This entry documents a search among 12 crystals that contain copper for a density of states near the Fermi level of 0.48 states/eV per atom (tolerance 0.04 states/eV per atom), evaluating candidates individually with LDA in ABINIT. The crystal structures were relaxed beforehand with PBEsol. The mean atomic mass, known for all candidates, is given in the table below.

| candidate | structure | mean atomic mass (u) |
|---|---|---|
| Al2CoCu | P4/mmm | 44.1 |
| TiCu | Pnma | 55.7 |
| Ca2CuCl2O2 | I4/mmm | 35.2 |
| CuC6 | P6/mmm | 19.4 |
| ZnNiCu2 | P4/mmm | 62.8 |
| AlCuO2 | R3m | 30.6 |
| TiCu | P4/nmm | 55.7 |
| Al2Cu | P4/mmm | 39.2 |
| ZnCuP | half-Heusler | 53.3 |
| Al3Cu | R-3m | 36.1 |
| CsCuCl3 | P6_3/mmc | 60.6 |
| TaCu2W | Heusler | 123.0 |

In earlier results for crystals that contain copper, the density of states near the Fermi level was mostly higher when the mean atomic mass was higher. This tendency is used to select among the candidates.

1. For CsCuCl3, the first crystal calculated, the density of states near the Fermi level is 1.06 states/eV per atom.
2. To bring the result down, a crystal with a lower mean atomic mass is chosen, namely CuC6 at 19.4 u, and it yields 0.26 states/eV per atom.
3. The straight line through the two most recent results reaches the target at a mean atomic mass of about 30.7 u. AlCuO2, whose mean atomic mass of 30.6 u is nearest, yields 0.36 states/eV per atom.
4. A linear estimate from the last two results places the target near a mean atomic mass of 44.0 u. The closest remaining candidate is Al2CoCu, at 44.1 u, which yields 0.50 states/eV per atom.

With this result the target of 0.48 states/eV per atom is met within the tolerance, and this crystal is therefore the answer.